Task: find the share of In replaced by Al at which the mean nearest-neighbour distance of InSb (zinc blende) reaches 2.694 Å, within 0.009 Å. Calculations use PBE in Quantum ESPRESSO. Calculations are restricted to the settings 0, 25, 50, 75 and 100 %.

The first run, at 75 %, gives 2.722 Å. This is too high, and the direction is not yet known. A second run at 25 % gives 2.777 Å. Since the last step increased the deviation, the search switches to 100 %, which yields 2.694 Å. This agrees with the target within tolerance, which ends the search.